The question is which of 11 crystals of space group R3m has a maximum zone-centre phonon frequency without LO shift of 236.20 cm⁻¹, within 20.00 cm⁻¹. We calculate the maximum zone-centre phonon frequency without LO shift one candidate at a time, with HSE06 in the unnamed plane-wave code. From earlier calculations we already know the mean nearest-neighbour distance of every candidate. They are collected here.

| candidate | mean nearest-neighbour distance (Å) |
|---|---|
| Ti7TaC4 | 2.09 |
| BaZn2Ni | 2.66 |
| ZnInAsSe | 2.51 |
| GeTe | 2.81 |
| Ta2GaC | 2.33 |
| TaMoCN | 2.12 |
| V2GaC | 2.17 |
| MgSnAsP | 2.51 |
| Al2In3P5 | 2.45 |
| ZnBiAsSe | 2.56 |
| BiSb | 2.99 |

Earlier results for crystals of space group R3m show that those with a larger mean nearest-neighbour distance mostly have a lower maximum zone-centre phonon frequency without LO shift, and this guides the choice. First we calculate GeTe and obtain 156.40 cm⁻¹. The value falls short, so we go to BaZn2Ni, whose mean nearest-neighbour distance of 2.66 Å is smaller. We obtain 204.27 cm⁻¹. From a linear estimate based on the last two results, the target lies at a mean nearest-neighbour distance of about 2.56 Å. The nearest remaining candidate, ZnBiAsSe with 2.56 Å, gives 230.56 cm⁻¹. ZnBiAsSe meets the target with 230.56 cm⁻¹, after three runs.